This search covers 14 crystals of 5 elements. The target is an effective electron mass of 0.20 mₑ, within 0.02 mₑ, calculated with r2SCAN in the unnamed plane-wave code for one candidate at a time. From earlier calculations, the candidates have the following values of band gap.

<table>
<tr><th>candidate</th><th>band gap (eV)</th></tr>
<tr><td>Na12CuAgAu2O8 (Amm2)</td><td>1.796</td></tr>
<tr><td>CaMg2ZnCd2O6 (Cm)</td><td>1.759</td></tr>
<tr><td>Al3Ga2InAs5P (Cm)</td><td>1.221</td></tr>
<tr><td>Ba4ZrHfPb2O12 (I4/mmm)</td><td>0.856</td></tr>
<tr><td>Sc3Al3Ga2B4N12 (P3)</td><td>2.236</td></tr>
<tr><td>Sr6Li2SbAsO12 (R-3)</td><td>3.830</td></tr>
<tr><td>Ba3SrH6Se12N2 (P-6)</td><td>0.317</td></tr>
<tr><td>CdCuAgSiS4 (I-4)</td><td>1.271</td></tr>
<tr><td>Ba4ZnCd3Se4O4 (Pm)</td><td>0.983</td></tr>
<tr><td>GaAg2BTe2Se2 (C2)</td><td>1.214</td></tr>
<tr><td>ZnAg2GeSe2S2 (Fmm2)</td><td>0.439</td></tr>
<tr><td>Sc2Al2Ga2InN7 (Imm2)</td><td>1.806</td></tr>
<tr><td>Rb2Pb2IBr2Cl3 (Pmm2)</td><td>2.048</td></tr>
<tr><td>AlGaIn2Se3S3 (P1)</td><td>0.748</td></tr>
</table>

Among crystals of 5 elements, a larger band gap has in earlier results mostly gone with a larger effective electron mass. The search makes use of this.

The search begins with AlGaIn2Se3S3. Its effective electron mass is calculated as 0.08 mₑ. The value lies below the target. The next candidate has a larger band gap: Ba4ZnCd3Se4O4, at 0.983 eV, which gives 0.35 mₑ. From a straight line through the last two points, a band gap of about 0.852 eV is expected to meet the target. Ba4ZrHfPb2O12 comes closest at 0.856 eV and gives 0.22 mₑ. With the target at 0.20 mₑ, this result is close enough, and the search concludes with this crystal.